Matching a required maximum atomic spin moment within elemental crystals

The maximum atomic spin moment of 8 elemental crystals is calculated one candidate at a time, with PBE in GPAW 26.7.0, until one reaches 3.0 μB within 0.1 μB.

The volume per atom of each candidate, known from earlier calculations, is listed below.

```
candidate  structure  volume per atom (Å³)
Co            I4/mmm                11.139
Co               hcp                10.905
Mn            I4/mmm                11.526
Co               bcc                11.145
Ni          P6_3/mmc                10.921
Fe             Fd-3m                12.178
Fe               bcc                11.459
Co          P6_3/mmc                10.933
```

Within elemental crystals, earlier results show volume per atom and maximum atomic spin moment mostly rising together, a larger volume per atom with a larger maximum atomic spin moment. This guides the search.

Starting with Co (hcp) gives a maximum atomic spin moment of 1.7 μB.

The value lies below the target, so Mn is chosen for its larger volume per atom, 11.526 Å³. It yields 1.8 μB.

The value falls short of the target, so the next candidate has a larger volume per atom. Fe (Fd-3m), at 12.178 Å³, gives 2.9 μB.

This is within the tolerance, and the search stops at this crystal after three runs.